### W2SO5 (P4mm): which biaxial strain in the (110) plane gave the density we were after

We used the unnamed code with PBE0 to work out which biaxial strain in the (110) plane gave W2SO5 (P4mm) a density of 5.041 g/cm³, allowing 0.008 g/cm³ either way. Only the settings 0, +0.5, +1 and +1.5 % are admissible for the calculations.

We opened with a run at 0 %. It returned 5.210 g/cm³. Since stretching a crystal usually lowers its density, and our value was too high, we went to +1 % next. It came out at 5.094 g/cm³. A straight line through the last two runs reached the target at about +1.46 %. The nearest setting available was +1.5 %, and it gave 5.042 g/cm³. So we had hit the target within the tolerance and stopped.

All of the runs from above are collected in the table below, first to last.

```
strain (%)	density (g/cm³)
0	5.210
1	5.094
1.5	5.042
```